# Setting biaxial strain in the (001) plane to reach a chosen strain normal to the plane in ZnCd3Te4 (Cm)

The aim is to find the biaxial strain in the (001) plane at which ZnCd3Te4 (Cm) attains a strain normal to the plane of 1.40 % (tolerance 0.30 %). Calculations with r2SCAN in VASP are used to answer this. Results can be obtained at -3, -1.5, +1.5 and +3 %. Intermediate or additional settings are not available.

The run at +1.5 % returns -1.60 %. At this stage the result is too low. It is known that a crystal that is stretched in a plane usually gets thinner across it. The search therefore moves to -3 %, where the value is 3.13 %. From the last two runs, a linear estimate puts the target at approximately -1.4 %. The nearest setting that can be used is -1.5 %, which gives 1.59 %. The target is thereby reached within the tolerance, which ends the search after a total of three runs.